Screening point defects in crystals that contain bismuth for a target defect formation energy

The question is which of 11 point defects in crystals that contain bismuth reaches a defect formation energy of 1.9 eV, within 0.1 eV. Each candidate is calculated in turn, with r2SCAN in VASP 6.6.1.

For each candidate, earlier calculations provide the outward shift of the neighbours. These values are listed below.

| candidate | crystal structure | defect | mean outward shift of neighbours (Å) |
|---|---|---|---|
| Sr6BiSbN2 | Fm-3m | Sr vacancy, cell of 29 atoms | 0.267 |
| La2BiO2 | I4/mmm | Bi vacancy, cell of 24 atoms | -0.036 |
| BiSbS3 | – | Sb-on-S antisite (next to 1 Bi and 2 Sb), sheet, cell of 20 atoms | -0.023 |
| BiSbO4 | C2/c | Sb-on-Bi antisite, cell of 36 atoms | -0.023 |
| BiSb3Te2Se4 | – | Bi-on-Se antisite (site 2 of 4), sheet, cell of 20 atoms | -0.022 |
| CoBi | NiAs type | Bi vacancy, cell of 31 atoms | 0.049 |
| BiSbSe3 | – | Bi vacancy, sheet, cell of 34 atoms | 0.083 |
| ZrCoBi | half-Heusler | Zr vacancy, cell of 23 atoms | 0.007 |
| Bi13O20 | I23 | Bi vacancy (4-fold site), cell of 32 atoms | 0.802 |
| Ga6Bi5Sb | Pmm2 | Ga vacancy (site 2 of 4), cell of 23 atoms | -0.314 |
| KMgBi | P4/nmm | K vacancy, cell of 23 atoms | -0.025 |

The choice uses a trend seen before in point defects in crystals that contain bismuth. Crystals of this kind with a larger outward shift of the neighbours mostly have a higher defect formation energy.

First candidate: the Bi vacancy in La2BiO2. Its defect formation energy comes out at 1.3 eV. Too low. So the next candidate has a larger outward shift of the neighbours. This is the Bi vacancy in BiSbSe3, at 0.083 Å. Result: 2.8 eV. A straight line through the last two results puts the target at an outward shift of the neighbours of about 0.012 Å. Of the candidates left, the Zr vacancy in ZrCoBi comes nearest with 0.007 Å, and it gives 3.4 eV. The result for the Zr vacancy in ZrCoBi moved away from the target. This goes against the rule of thumb. So the outward shift of the neighbours is not all that counts. The search goes on. Since the result exceeds the target, the next candidate has a smaller outward shift of the neighbours. This is the K vacancy in KMgBi (-0.025 Å), which gives 1.9 eV. The result is within the tolerance. This crystal is the answer. The search took four runs.